# Which of the films with (110) faces has the wanted work function

The question is which of 13 films with (110) faces has a work function of 4.859 eV, within 0.040 eV. We calculate the work function with PBEsol in Quantum ESPRESSO, one candidate at a time. So before starting, here is the mean nearest-neighbour distance of each candidate, as found in earlier calculations.

| candidate | crystal structure | film | mean nearest-neighbour distance (Å) |
|---|---|---|---|
| AlCo2Ge(110) | – | 8 Å, Ge at the surface | 2.43 |
| YSb(110) | rock salt | 13.0 Å | 3.02 |
| NiCu5(110) | P4/mmm | 3.6 Å | 2.42 |
| Ti2AlMo(110) | Heusler | 4.4 Å | 2.57 |
| FeCo(110) | CsCl type | 6.0 Å | 2.39 |
| Al(110) | fcc | 9.9 Å | 2.78 |
| Ga5Sb2P3(110) | – | 10 Å, Sb at the surface | 2.37 |
| V(110) | bcc | 16.7 Å | 2.51 |
| ZrCdAu(110) | – | 10 Å, Cd at the surface | 2.82 |
| W(110) | bcc | 6.7 Å | 2.68 |
| Ni3Sn4(110) | C2/m | 3.8 Å | 2.51 |
| Mn2PdPt(110) | Pmmm | 6.6 Å | 2.61 |
| Co2Ni(110) | I4/mmm | 5.2 Å | 2.40 |

We can lean on what is known for films with (110) faces. There, those with a larger mean nearest-neighbour distance have mostly shown a smaller work function, and this guides the choice.

First we calculate FeCo(110). The result is 4.999 eV.

Since that's too high, we look for a larger mean nearest-neighbour distance. For AlCo2Ge(110) the mean nearest-neighbour distance is 2.43 Å, and the result is 4.942 eV.

Too high. We go to a larger mean nearest-neighbour distance and take V(110), whose mean nearest-neighbour distance is 2.51 Å. That gives 4.864 eV.

Since the result is within the tolerance of the target value, this is the crystal we wanted.